# Finding the pressure that gives Ga3Se3N (P-62m) a chosen band gap

We searched for the pressure that gave Ga3Se3N (P-62m) a band gap of 0.81 eV, within 0.06 eV. The calculations used PBE+D3(BJ) in Quantum ESPRESSO. The available settings were 0, 1.5, 3 and 4.5 GPa. No others could be used.

First we tried 0 GPa. That gave 1.24 eV. The first run had used the setting at one end of the range. Its result was too high. Only settings on one side were left. The next was 3 GPa. It gave 0.36 eV. Fitting a straight line to the last two points gave about 1.5 GPa. At 1.5 GPa, the nearest available setting, the value was 0.83 eV. The target was 0.81 eV, and this result fell within the tolerance. The search ended.